Which of 14 crystals of two elements has a density of 7.505 g/cm³, to within 0.300 g/cm³? To answer this, candidates are calculated one after another with BLYP+D3(BJ) in the unnamed code. The following table gives the known mean atomic mass for every candidate.

```
candidate	structure	mean atomic mass (u)
ZnS	zinc blende	48.72
Ti3Si	Fm-3m	42.92
CdS	zinc blende	72.23
AlNi	CsCl type	42.84
AuW	zinc blende	190.41
LiPb	CsCl type	107.07
InAs	rock salt	94.87
AlN	rock salt	20.49
CuI	Cmcm	95.22
MgSi	P4/mmm	26.20
MgSe	rock salt	51.64
LiCl	rock salt	21.20
HgTe	P3_221	164.09
HfH3	Cu3Au type	45.38
```

Earlier results for crystals of two elements show that those with a higher mean atomic mass mostly have a higher density. This guides the choice of candidates.

Starting with CdS, one obtains a density of 4.756 g/cm³. This is too low, so a crystal with a higher mean atomic mass is taken next. The choice is LiPb, with a mean atomic mass of 107.07 u, and it gives 8.635 g/cm³. According to a linear estimate based on the last two results, the target corresponds to a mean atomic mass of about 96.92 u. CuI, at 95.22 u, is the closest candidate remaining and gives 6.429 g/cm³. No untried candidate has a mean atomic mass between 95.22 u and 107.07 u, which is the range indicated by the results so far and by the rule guiding the search. The search is therefore closed after three runs. The closest result was 6.429 g/cm³, for CuI.